This search varies the biaxial strain in the (001) plane for Li3Bi (Fm-3m). The target is a density of 5.251 g/cm³, give or take 0.008 g/cm³. The calculations use PBEsol in VASP. The runs are limited to -1.2, 0, +1.2 and +2.4 %.

First run: at +1.2 %, the value is 5.149 g/cm³. The value so far is too low. We know that stretching a crystal usually lowers its density. This points to −1.2 % as the next setting. It gives 5.255 g/cm³. The result lies within the tolerance. No further runs are needed.